Target Fermi velocity for CaHg (CsCl type) through adjustment of the biaxial strain in the (110) plane

Using PBEsol in the unnamed plane-wave code, we look for the biaxial strain in the (110) plane at which the Fermi velocity of CaHg (CsCl type) equals 7.86 ×10⁵ m/s to within 0.03 ×10⁵ m/s. We can run the calculation at 0, +1, +2 and +3 %, and at no other setting.

The first run, at 0 %, gives 7.92 ×10⁵ m/s. Because the first run already sat at the end of the range and came out too high, every remaining setting lies on one side of it. We therefore continued with +2 % and obtained 7.61 ×10⁵ m/s. The target lies between the results at 0 % and +2 %, so we try +1 %, which lies between them. It gives 7.79 ×10⁵ m/s. No setting reaches the target of 7.86 ×10⁵ m/s within the tolerance. The neighbouring settings 0 % and +1 % give results on either side of it, but neither is close enough. The closest is 0 %, with 7.92 ×10⁵ m/s. A straight line between the two results reaches the target at about +0.5 %.